The objective was a lattice parameter a of 3.0505 Å (tolerance 0.0010 Å) for HfNbN2 (P-6m2), adjusted through the share of Hf replaced by Zr. Runs were done in the unnamed plane-wave code with r2SCAN. Runs were possible only at 0, 25, 50, 75 and 100 %.

The starting point was 100 %. The result was 3.0619 Å. The initial setting was at one end of the range, and the result was too high. All remaining candidates lay on one side of it. The next run used 75 % and gave 3.0573 Å. The change was in the right direction but too small. A run further on, at 50 %, gave 3.0524 Å. Moving further in the same direction, a run at 0 % yielded 3.0420 Å. The target lay between the results at 0 % and 50 %, so 25 % was run next. It gave 3.0474 Å. Between the neighbouring settings 25 % and 50 % the result crossed 3.0505 Å, but no available setting came within the tolerance. The best result was 3.0524 Å, from 50 %. A linear estimate placed the crossing near 40 %.